Which biaxial strain in the (0001) plane gives WMoSe3S (P3m1) a volume per atom of 18.846 Å³, within 0.040 Å³? Runs with CHGNet 0.3.0+D3(BJ) in the chgnet package are used to find it. Runs are available only at -2, -1, 0, +1 and +2 %.

The search starts at -1 %. The result is 18.965 Å³. The last result was too high. The next setting was chosen on the side indicated by a known effect. That effect is that stretching a crystal usually gives it more volume. With -2 %, the value is 18.750 Å³. No setting meets the target of 18.846 Å³. The two neighbouring settings -2 % and -1 % give results on either side of it. Both miss the tolerance. The best available setting is -2 %, which gives 18.750 Å³. Linear interpolation puts the target near -1.6 %.